### Finding the share of Se replaced by S that gives PbSe (single layer) the wanted band gap

At what share of Se replaced by S does PbSe (single layer) reach a band gap of 2.635 eV, within 0.006 eV? To find out, I run calculations with HSE06 in VASP 6.6.1. Structural relaxation was done beforehand with PBE. The setup allows runs at 0, 37.5, 50, 75 and 100 %, with no settings in between or beyond these.

First run: at 0 %, the value is 2.557 eV.

The starting point was the extreme setting, and the value it produced was too low. Because no setting lies further out, the remaining candidates are all on one side. Running 50 % gives 2.652 eV.

From the last two runs, a linear estimate gives 41 %. The closest setting available is 37.5 %, and it gives 2.636 eV.

With this result inside the tolerance, the search is complete after three runs.